A target formation energy among crystals of space group P3m1

Target: a formation energy of -1.43 eV/atom, within 0.05 eV/atom, among 12 crystals of space group P3m1. Candidates are computed one by one using vdW-DF-C09 in SIESTA 5.4.2. Each candidate with its known mean atomic mass:

```
candidate,mean atomic mass (u)
Zn5CuO6,40.5
In4Se3S,91.0
Zn5CdO6,44.6
TaVC,81.3
Al4Se3S,47.1
MgZnO2,30.4
HfTeS,112.7
Cu2BrCl,60.6
BaCd2TeC,100.4
Zn2CdO3,48.5
ZrWSe4,98.5
MgZn2SeS2,49.7
```

Following earlier results for crystals of space group P3m1, in which a higher mean atomic mass mostly came with a higher formation energy, the choice is made accordingly.

The first candidate is Al4Se3S, with a formation energy of -0.80 eV/atom. Above the target, hence MgZnO2 next, whose mean atomic mass of 30.4 u is lower. Result: -2.21 eV/atom. From a straight line through the last two points, the mean atomic mass should be near 39.6 u. We choose Zn5CuO6, with 40.5 u, and obtain -1.45 eV/atom. That is within tolerance. This crystal is the one looked for, and the search ends.